We look for the biaxial strain in the (0001) plane at which GaIn3Se4 (P3m1) has a band gap of 0.52 eV, within 0.03 eV, and run PBE+D3(BJ) calculations in GPAW 26.7.0 to find it. A run is possible at -2, -1, 0 and +1 %, and at no setting in between or beyond.

The search begins at 0 %, which gives 0.33 eV. That is too low, and one run does not show which way to go, so a second run follows at +1 %. It gives 0.16 eV. A linear estimate from the last two runs puts the target near -1.1 %. We run at -1 %, the closest setting available, and obtain 0.52 eV. This value falls within the tolerance of the target, so the search ends here after three runs.